**Screening crystals that contain germanium for a target minimum direct gap**

Which of 11 crystals that contain germanium reaches a minimum direct gap of 4.5 eV, within 0.2 eV? To answer this, the minimum direct gap is computed with PBE in GPAW for one candidate at a time. The following table gives the volume per atom of the candidates, taken from calculations made earlier.

| candidate | structure | volume per atom (Å³) |
|---|---|---|
| GeF2 | Pnma | 16.9 |
| Si3Ge3SnC | Cm | 20.2 |
| BaGeF6 | R-3m | 14.6 |
| Ba2GeO4 | I4/mmm | 15.4 |
| ScGeSbS4 | I-4m2 | 22.2 |
| Hf2SiGeO8 | I-4 | 10.3 |
| Ge3TeS2 | P-3m1 | 22.2 |
| NaGeI3 | P2_1/m | 41.8 |
| Si2Ge | I-4m2 | 21.5 |
| SiGe | P6_3mc | 22.1 |
| Hf3GeO8 | Amm2 | 11.2 |

The choice is guided by earlier results for crystals that contain germanium, where the minimum direct gap is mostly smaller when the volume per atom is larger.

For ScGeSbS4, the first crystal calculated, the minimum direct gap is 0.4 eV. Since the result lies below the target, a crystal with a smaller volume per atom is taken next: Hf2SiGeO8, at 10.3 Å³, which gives 4.6 eV. The result matches the target of 4.5 eV within the tolerance, so the search stops with this crystal.